# BaCu2O2 (I4_1/amd): finding the biaxial strain in the (100) plane that gives the wanted mean nearest-neighbour distance

The task: find the biaxial strain in the (100) plane at which BaCu2O2 (I4_1/amd) has a mean nearest-neighbour distance of 1.95 Å, within 0.01 Å. We use PBE in Quantum ESPRESSO for each run. Keep the available settings in mind. They are -4.5, -3, -1.5 and 0 %, and nothing in between.

First run: at 0 %, we get 2.01 Å. With the value too high, we look to what we know: stretching a crystal usually moves its atoms apart. This points to -3 %, which gives 1.97 Å.

The linear estimate from the last two runs is about -4.5 %. The nearest setting is -4.5 %. There we get 1.95 Å. Good, that is within the tolerance. No more runs are needed.

For reference, the table collects every run described so far. They appear in the order they were made.

```
strain (%)  mean nearest-neighbour distance (Å)
0                                          2.01
-3                                         1.97
-4.5                                       1.95
```